**Choice of the pressure for a given density of CaZn2Sb2 (P-3m1)**

The aim is to find the pressure at which CaZn2Sb2 (P-3m1) has a density of 5.35 g/cm³, to within 0.01 g/cm³. Calculations use SevenNet-0 in SevenNet 0.13.0. Calculations can be done at 0, 0.5, 1 and 1.5 GPa only.

The search begins at 0 GPa, which gives 5.23 g/cm³.

The last result is too low, and pressure raises the density. The next setting is 1 GPa. It yields 5.35 g/cm³.

That is close enough to 5.35 g/cm³. No further runs are needed.